This search looked for a maximum zone-centre phonon frequency without LO shift of 387.0 cm⁻¹, within 20.0 cm⁻¹, among 16 crystals that contain phosphorus. The maximum zone-centre phonon frequency without LO shift was computed candidate by candidate with PET-OMat-S+D3(BJ) in UPET.

For reference, the candidates' bulk moduli from earlier calculations were as follows.

```
candidate          bulk modulus (GPa)
AlIn3Sb3P (R3m)                    49
In4B3P7 (Cm)                       91
Ga2AsP (R3m)                       75
Al4Sb2AsP (I-42m)                  66
B4AsP3 (R3m)                      151
Mg2PCl (R3m)                       36
InP (wurtzite)                     64
GaIn4AsP4 (Cm)                     64
Al3AsP2 (Imm2)                     83
MgCdPb2P4 (I-4)                    53
In4SbAsP2 (Pm)                     53
SiGeP2 (Cm)                        29
CsZnP (P-6m2)                      36
Al2GaIn3P6 (P3m1)                  74
AlB2AsP2 (Imm2)                   118
In2AsP (P3m1)                      58
```

The search drew on earlier results for crystals that contain phosphorus, in which a higher bulk modulus mostly coincided with a higher maximum zone-centre phonon frequency without LO shift.

The search began with Al2GaIn3P6, which gave 450.8 cm⁻¹. Too high. A lower bulk modulus was sought, and InP, at 64 GPa, gave 327.9 cm⁻¹. A straight line through the last two results put the target at a bulk modulus of about 69 GPa. Of the remaining candidates, Al4Sb2AsP came nearest (66 GPa) and gave 387.0 cm⁻¹. This crystal met the target, so the search stopped here.